The task is to find, among 10 single layers, a crystal whose effective hole mass is 0.25 mₑ within 0.01 mₑ. We use PBE in CP2K and calculate one candidate after the other. The crystal structures had been relaxed with r2SCAN before these calculations.

From earlier calculations we already know the band gap of every candidate. Here they are:

```
candidate	band gap (eV)
Pb3Bi5SbTe12	0.94
Bi4Te3Se3	0.82
Sc4Te3Se3	0.52
Zr8IBrN8Cl6	1.86
Ga4Te3Se3	0.50
Zr4BrN4Cl3	1.87
Zr4IN4Cl3	1.85
PbBi2Te4	0.97
PbSb2Te4	0.75
Pb3BiSb5Te12	0.80
```

To choose the next candidate, we use a trend seen in earlier results for single layers: those with a larger band gap mostly have a larger effective hole mass.

We start with Ga4Te3Se3. Its effective hole mass is 0.19 mₑ.

Since we are below the target, we move to a larger band gap and try PbSb2Te4, with a band gap of 0.75 eV. This gives 0.26 mₑ.

We are within the tolerance now, so the search stops here with this crystal after two runs.